Pressure needed to reach a target change in volume per atom for Li4MgZnSiGeO8 (Pm)

For Li4MgZnSiGeO8 (Pm), runs with PBEsol in the unnamed code search for the pressure that brings the change in volume per atom to -4.5 %, within 0.2 %. At settings other than 1.5, 3, 4.5 and 6 GPa, no runs can be done.

First run: 6 GPa, giving -5.7 %. With the first run at a limit of the range and its value too low, the remaining choices all lie on one side. The run at 4.5 GPa yields -4.4 %. The target of -4.5 % is met within the tolerance, and the search is complete after two runs.